The aim is to find the share of As replaced by Sb at which Cs2MgAsI (Ima2) has a mean nearest-neighbour distance of 3.083 Å to within 0.007 Å, using PET-OMAD-S in UPET 0.3.1. Calculations can only be run at the following settings: 0, 25, 50, 75 and 100 %.

A first calculation at 75 % yields 3.154 Å. The value is above the target. With only one point the direction is unclear, so a second run at 100 % was made, giving 3.207 Å. A straight line through the last two runs reaches the target at about 42 %. The nearest available setting is 50 %, which gives 3.117 Å. Drawing a straight line through the last two results suggests about 31 %. The nearest setting we can use is 25 %, giving 3.085 Å. This is close enough to 3.083 Å, and the search ends after four runs.